The share of Cl replaced by I at which NaCl (rock salt) reaches a given volume per atom

The runs below search for the share of Cl replaced by I that gives NaCl (rock salt) a volume per atom of 29.77 Å³, allowing 0.60 Å³ either way. They were done with PBE in VASP. Within this data set, results can only be looked up at 0, 25, 50, 75 and 100 %.

Starting at 100 %, the calculation gives 34.55 Å³. The search started at one end of the available settings. That first value is too high, so the remaining candidates all lie on one side, and 75 % comes next. Its result is 32.13 Å³. From a straight line through the last two points, the target lies at about 51 %. The run at 50 %, which is closest to that, gives 29.38 Å³. The result is within the tolerance, so the search stops here.

The runs described above are summarised in the table below, in the order in which they were performed.

\begin{tabular}{lr}
\hline
share replaced (\%) & volume per atom (Å³) \\
\hline
100 & 34.55 \\
75 & 32.13 \\
50 & 29.38 \\
\hline
\end{tabular}